**Which of the antimony-doped crystals has the wanted substitution energy?**

The task is to find which of 12 antimony-doped crystals has a substitution energy of 2.0 eV, within 0.3 eV. For this, the substitution energy of one candidate after another is calculated with r2SCAN, using VASP. The distance to the site's neighbours of each candidate is known from earlier calculations and is listed in the following table.

```
candidate  crystal structure                      defect  mean distance to neighbours (Å)
Zr3SiO8                 Cmmm  Sb-doped, cell of 24 atoms                            2.118
AgBiTe2                 R-3m  Sb-doped, cell of 28 atoms                            3.033
Si7Ge9                  P3m1  Sb-doped, cell of 48 atoms                            2.600
Pb5Se4S                 R-3m  Sb-doped, cell of 30 atoms                            2.943
ScN                 P6_3/mmc  Sb-doped, cell of 32 atoms                            2.533
Hf2SnC              P6_3/mmc  Sb-doped, cell of 32 atoms                            3.192
Zn5Te4S                  R3m  Sb-doped, cell of 40 atoms                            2.886
CoAsS                  P2_13  Sb-doped, cell of 24 atoms                            2.435
Si3Ge3C2                P3m1  Sb-doped, cell of 32 atoms                            2.492
GeC                      R3m  Sb-doped, cell of 30 atoms                            2.123
Hf3N4                  I-43d  Sb-doped, cell of 28 atoms                            2.386
Mg8SiGe3               Pm-3m  Sb-doped, cell of 24 atoms                            2.912
```

For antimony-doped crystals, the distance to the site's neighbours and the substitution energy have mostly moved in opposite directions in earlier results: a larger distance to the site's neighbours went with a lower substitution energy. The next candidate is chosen on this basis.

The calculation is first made for Sb-doped ScN, giving 7.8 eV. A larger distance to the site's neighbours should bring the value down, so Sb-doped Hf2SnC is chosen, with 3.192 Å. Its result is 0.1 eV. If a straight line is drawn through the last two results, the target is expected at a distance to the site's neighbours of about 3.029 Å. The closest candidate left is Sb-doped AgBiTe2 (3.033 Å), for which 0.8 eV is obtained. A linear estimate from the last two results gives a distance to the site's neighbours of about 2.760 Å for the target. Among those left, Sb-doped Zn5Te4S is nearest with 2.886 Å. It gives 2.2 eV. Since the result is close enough to the target, 2.0 eV, this crystal is taken as the answer.